Question: at which biaxial strain in the (11-20) plane does the strain normal to the plane of LaCuO2 (R-3m) reach -1.80 %, within 0.20 %? Answered by calculations with r2SCAN in the unnamed plane-wave code. The calculations can be done at -3, -1.5, +1.5 and +3 % and at no other settings.

The first calculation, at -1.5 %, yields 1.41 %. Value too high at this point. Because a crystal that is stretched in a plane usually gets thinner across it, the correction points toward +3 %. Run at +3 %: -2.54 %. A linear estimate gives about +2.2 %. Run at +1.5 %, nearest possible: -1.32 %. The target -1.80 % falls between the results of the neighbouring settings +1.5 % and +3 %. Neither is within tolerance. Best available: +1.5 %, -1.32 %. By linear interpolation the target would be reached near +2.1 %.